# On the share of Si replaced by Sn at which TiSi3O8 (P3m1) attains a set mean nearest-neighbour distance

Sought: the share of Si replaced by Sn at which the mean nearest-neighbour distance of TiSi3O8 (P3m1) reaches 1.664 Å, within 0.010 Å. This is answered by calculations with rigid-ion Morse in LAMMPS. The available settings are limited to 0, 33.3, 66.7 and 100 %.

First, 66.7 % is tried, giving 1.731 Å. This is too high. With one run, the direction is not yet known, so a second run is made at 0 %, giving 1.619 Å. The last two runs, joined by a straight line, point to about 27 %. At 33.3 %, the nearest available, 1.662 Å is obtained. The target of 1.664 Å is met within the tolerance. The search is complete after three runs.